So we have 11 crystals of space group R-3m that contain boron to pick from. Target Young's modulus: 545.09 GPa, tolerance 4.00 GPa. Calculations are PBEsol in Quantum ESPRESSO, one crystal at a time.

Each candidate has a known formation energy from earlier calculations. They are listed below.

```
candidate,formation energy (eV/atom)
Ta2VB6,-0.726
Zr2NbB6,-0.989
Zr2AlB6,-0.688
TiMo2B6,-0.634
Zr2TaB6,-0.973
YPt3B,-0.746
ZrV2B6,-0.795
YHf2B6,-0.914
Zr2VB6,-0.902
TiNb2B6,-0.922
Ta2NbB6,-0.739
```

In crystals of space group R-3m that contain boron, earlier results link the two the other way round. A higher formation energy mostly means a lower Young's modulus. We let that steer the choice. The first run is Ta2NbB6, and it gives 539.25 GPa. Too low. So next we want a lower formation energy. That's YPt3B, at -0.746 eV/atom. It gives 121.63 GPa. The result for YPt3B moved away from the target. That goes against the rule of thumb. So the formation energy isn't all that counts. We keep going. Since the value is too low, a candidate with a lower formation energy is chosen next. This is Zr2NbB6, whose formation energy is -0.989 eV/atom, and its result is 545.19 GPa. That is within the tolerance of the target. So we have found it, after three runs.